The task is to find the strain along [110] under uniaxial stress at which CdCu2SnSe4 (I-42m) has a volume per atom of 24.78 Å³, to within 0.01 Å³. The calculations use PBEsol in CP2K. Only the following settings are available for runs: 0, +1, +2 and +3 %.

At +1 %, the starting point, the result is 24.86 Å³.

Because stretching a crystal usually gives it more volume, a result that is too high points toward 0 %. Running at 0 %, we obtain 24.78 Å³.

That is within the tolerance, and the search is complete.